Among 13 crystals that contain molybdenum, a crystal is sought with a formation energy of 0.265 eV/atom, within a tolerance of 0.040 eV/atom. The formation energy of each candidate is calculated in turn with PBEsol, using GPAW 26.7.0. Earlier calculations provide the mean nearest-neighbour distance for every candidate, as given in the following table.

| candidate | mean nearest-neighbour distance (Å) |
|---|---|
| Cd3Mo (Cu3Au type) | 2.944 |
| Nb2WMo3 (Cmm2) | 2.710 |
| NiRuMo6 (Pm-3) | 2.510 |
| TiMoSi2 (R-3m) | 2.494 |
| W3Mo2Si10 (C2/m) | 2.593 |
| Co2CuMo (P4/mmm) | 2.508 |
| TiMoS5 (Pmn2_1) | 2.219 |
| TiNbMo2 (Heusler) | 2.736 |
| RuMoSi (half-Heusler) | 2.491 |
| Ti3MoN4 (P-6m2) | 2.125 |
| Ta2Mo3 (R-3m) | 2.725 |
| TaNbMo2 (C2/m) | 2.741 |
| VMo2N3 (P6_3/mmc) | 2.106 |

Previous results for crystals that contain molybdenum indicate that the formation energy is mostly higher where the mean nearest-neighbour distance is larger. This relation informs the selection.

1. The first candidate is Nb2WMo3, for which the formation energy comes out as -0.039 eV/atom.
2. The result lies below the target. A candidate with a larger mean nearest-neighbour distance is therefore selected, namely Cd3Mo, at 2.944 Å, and its calculation yields 0.292 eV/atom.

Accordingly, this is the crystal that was looked for, and no further candidates need be examined.